Effective hole mass across crystals of three elements: search for a target value

The task was to identify, among 9 crystals of three elements, a crystal with an effective hole mass of 0.557 mₑ ± 0.070 mₑ. I calculated candidates one by one using mBJ in VASP. The crystal structures were relaxed beforehand with r2SCAN.

I start from the band gap of the candidates, which earlier calculations have already determined. The values are listed below.

```
candidate     structure  band gap (eV)
CsBiF4             R-3m            5.9
GeNi2O4          spinel            3.4
TiCoBi     half-Heusler            0.8
ZrGeO4             Cmmm            2.9
AlGa2As3             Cm            1.7
Al2PN               R3m            0.4
Zn3Te2S          Cmc2_1            2.8
SiSn3O8             R-3            2.7
Na2Zn2O3         P2_1/c            3.2
```

Among crystals of three elements, earlier results indicate that a larger band gap usually comes with a larger effective hole mass. This tells me which candidate to try.

I began with CsBiF4, whose effective hole mass I calculated as 2.250 mₑ. To bring the value down, I picked ZrGeO4, with a smaller band gap (2.9 eV), and got 1.982 mₑ. The result is above the target. Next came Al2PN, with a smaller band gap of 0.4 eV, which gave 0.419 mₑ. From a straight line through the last two results, the target lies at a band gap of about 0.6 eV. The run for TiCoBi, the nearest remaining candidate at 0.8 eV, gave 0.671 mₑ. The search closes without a match. Judging by the guiding rule and what I have computed so far, the band gap of the wanted crystal should be between 0.4 eV and 0.8 eV. Among the candidates I have not yet tried, none lies in this window. The nearest value I obtained was TiCoBi's, at 0.671 mₑ.